This section locates the biaxial strain in the (001) plane at which the calculated strain normal to the plane of Hf4CN3 (Pm-3m) equals -0.41 %, within 0.04 %. All runs use r2SCAN in VASP. The accessible settings are restricted to -1, -0.5, +0.5 and +1 %.

At +0.5 %, the initial calculation yields -0.21 %.

The value obtained so far is too high. It is known that a crystal that is stretched in a plane usually gets thinner across it, so the search moves to +1 % and obtains -0.41 %. The search is complete after two runs, since this value matches the target within the tolerance.